At which strain along [001] under uniaxial stress does the mean nearest-neighbour distance of GaAlN2 (P-4m2) come to 1.8966 Å, within 0.0006 Å? Calculations with PET-MAD-S 1.6+D3(BJ) in UPET 0.3.1 answer this. You may choose from -3, -1.5, 0, +1.5 and +3 %, and no other settings are possible.

We start at -1.5 % and obtain 1.8989 Å. So far the result is too high, and it is known that stretching a crystal usually moves its atoms apart. The search therefore continues with -3 % and obtains 1.8967 Å. This result lies within the tolerance, and the search ends here.